Matching a required minimum direct gap within films with (10-10) faces that contain nitrogen

Among 13 films with (10-10) faces that contain nitrogen, one with a minimum direct gap of 2.654 eV (tolerance 0.080 eV) is sought. The minimum direct gap is calculated candidate by candidate using PBEsol in VASP. For reference, the table below lists the mean nearest-neighbour distance of every candidate from previous calculations.

| candidate | crystal structure | film | mean nearest-neighbour distance (Å) |
|---|---|---|---|
| Y2Sc4Ga3N9(10-10) | – | 8 Å, Y at the surface | 2.021 |
| Li3N(10-10) | P6/mmm | 15.6 Å | 2.005 |
| Sc2InN3(10-10) | P-3m1 | 5.6 Å | 2.026 |
| ScGaN2(10-10) | R-3m | 5.4 Å | 1.926 |
| BN(10-10) | – | 9 Å, B at the surface | 1.497 |
| AlN(10-10) | wurtzite | 8.1 Å | 1.823 |
| Al5GaN6(10-10) | P31m | 4.7 Å | 1.830 |
| Sc2GaN3(10-10) | – | 8 Å, Sc at the surface | 2.018 |
| Al2Ga3SbAs3N3(10-10) | P31m | 5.1 Å | 2.076 |
| ScGa2N3(10-10) | – | 8 Å, Sc at the surface | 1.946 |
| Al4As3N(10-10) | – | 14 Å, N at the surface | 2.254 |
| GaN(10-10) | wurtzite | 13.8 Å | 1.901 |
| AlIn5N6(10-10) | P31m | 15.6 Å | 2.030 |

Earlier results for films with (10-10) faces that contain nitrogen show that those with a larger mean nearest-neighbour distance mostly have a smaller minimum direct gap, which guides the choice of candidate. The search starts with Y2Sc4Ga3N9(10-10), which gives 0.941 eV. Since this lies below the target, the next candidate is AlN(10-10), with a smaller mean nearest-neighbour distance of 1.823 Å. It gives 2.652 eV. This is the crystal that matches 2.654 eV, so the search finishes here.